A target mean nearest-neighbour distance sought within crystals that contain palladium

Which of 10 crystals that contain palladium has a mean nearest-neighbour distance of 2.65 Å, to within 0.01 Å? Candidates are calculated one after another with N12 in VASP. The table below gives the known mean atomic mass for every candidate.

| candidate | mean atomic mass (u) |
|---|---|
| NbPd7 (I4/mmm) | 105 |
| Cu3Pd (I4/mmm) | 74 |
| TiPd7 (I4/mmm) | 99 |
| NiCuPdSb (Pmmm) | 88 |
| BaPdTe (I4_1md) | 124 |
| Co3PdSi3Ge (R3) | 55 |
| PdRu (WC type) | 104 |
| InNiCuPd (Pmmm) | 86 |
| TiNbPd14 (Cmmm) | 102 |
| PdRu (P-3m1) | 104 |

Earlier results for crystals that contain palladium show that those with a higher mean atomic mass mostly have a larger mean nearest-neighbour distance. This trend guides the choice of the next candidate.

TiPd7 is taken as the starting candidate, and its mean nearest-neighbour distance is found to be 2.72 Å. That is too high, so the next candidate has a lower mean atomic mass: NiCuPdSb, at 88 u. It gives 2.65 Å. This lies within the tolerance around the target of 2.65 Å, so this crystal is the one sought. The search required two runs.